## Finding the share of N replaced by C that gives a target volume per atom for HfN (rock salt)

The aim is the share of N replaced by C at which HfN (rock salt) has a volume per atom of 11.912 Å³ (tolerance 0.040 Å³). Runs were done with LDA in VASP 6.6.1. Only 0, 25, 50, 75 and 100 % can be run, and nothing in between.

At 25 % the result is 11.334 Å³.

That is too low, and one run does not show which direction helps, so I ran 75 % as well: 11.781 Å³.

Fitting a line through the last two results puts the target near 90 %. I ran the nearest setting, 100 %: 11.995 Å³.

Result: no match. The neighbouring settings 75 % and 100 % straddle 11.912 Å³, and neither is within the tolerance. 100 % is nearest, at 11.995 Å³, and a linear estimate between them places the target at about 90 %.